# Pressure and the band gap of ScInN2 (P4/mmm)

Calculations with G0W0@LDA in ABINIT show at which pressure the band gap of ScInN2 (P4/mmm) comes to 1.580 eV, within 0.020 eV. The geometries come from an earlier relaxation with PBEsol. Only the settings 0, 3, 6 and 12 GPa are available for runs.

The search begins at 0 GPa, with a result of 1.336 eV. The search started from an extreme setting. That run gave a value that was too low. All remaining settings therefore lie on one side. The next choice was 3 GPa, which gave 1.463 eV.

A linear estimate from the last two runs points to about 5.8 GPa. We run the closest setting, 6 GPa, and get 1.584 eV. This meets the target of 1.580 eV within the tolerance. The search ends after three runs.